The pressure at which the volume per atom of Ti2AlMoC2 (P6_3mc) reaches 12.216 Å³, within 0.030 Å³, is sought here by calculations with PBE in VASP. The settings considered here are restricted to 0, 2.5, 5 and 7.5 GPa.

A first calculation at 0 GPa gives 12.472 Å³.

It is known that pressure lowers the volume per atom. With the current value too high, the calculation was therefore repeated at 2.5 GPa, which yielded 12.305 Å³.

A linear estimate from the last two runs places the target near 3.8 GPa. The closest setting available is 5 GPa, and it yields 12.150 Å³.

None of the available settings reproduces 12.216 Å³ within the tolerance. It lies between the values for the adjacent settings 2.5 GPa and 5 GPa, of which 5 GPa is the closer, with 12.150 Å³. A straight line through both results reaches the target at approximately 3.9 GPa.